# Mean nearest-neighbour distance of Ti (hcp) as a function of thickness of a film with (0001) faces

Calculations with PBE in GPAW are used to find the thickness of a film with (0001) faces at which Ti (hcp) has a mean nearest-neighbour distance of 2.81 Å, within 0.01 Å. Calculations can be carried out at 4.6, 9.3, 13.9 and 18.6 Å and at no other settings.

A value of 2.74 Å results from the initial run at 9.3 Å.

A second run at 4.6 Å is needed, because the first value is too low and one run gives no direction. It yields 2.67 Å.

The direction of the last step was incorrect. A run on the opposite side, at 13.9 Å, gives 2.78 Å.

The change was in the right direction but too small. A further step to 18.6 Å is made and gives 2.81 Å.

This is within the tolerance, and the search ends after four runs.

A complete list of the runs, in the order in which they were carried out, is given below.

\begin{tabular}{lr}
\hline
thickness (Å) & mean nearest-neighbour distance (Å) \\
\hline
9.3 & 2.74 \\
4.6 & 2.67 \\
13.9 & 2.78 \\
18.6 & 2.81 \\
\hline
\end{tabular}